We have 9 crystals of space group I4/mmm that contain silver and want one with a maximum zone-centre phonon frequency without LO shift of 187 cm⁻¹, give or take 4 cm⁻¹. The maximum zone-centre phonon frequency without LO shift is obtained from EAM calculations in LAMMPS 22 Jul 2025, for one candidate after another.

Earlier calculations give the following values of volume per atom for the candidates.

```
candidate  volume per atom (Å³)
Co4Cu3Ag                 12.253
CuAg3                    16.025
Ta4Ag                    18.206
AgPd3                    15.162
Co2NiAg                  12.870
Cu4Ag5                   15.182
Ag3Au5                   16.761
Cu2AgPt                  13.520
Ag5Au4                   16.861
```

For crystals of space group I4/mmm that contain silver, previous results suggest that the maximum zone-centre phonon frequency without LO shift is mostly lower where the volume per atom is larger. The choice is guided by this.

Our first choice is Co4Cu3Ag. Its maximum zone-centre phonon frequency without LO shift is 277 cm⁻¹. To bring the value down, we pick CuAg3, whose volume per atom of 16.025 Å³ is larger. This yields 187 cm⁻¹. Since the result lies within the tolerance, this is the crystal sought and no further candidates need checking.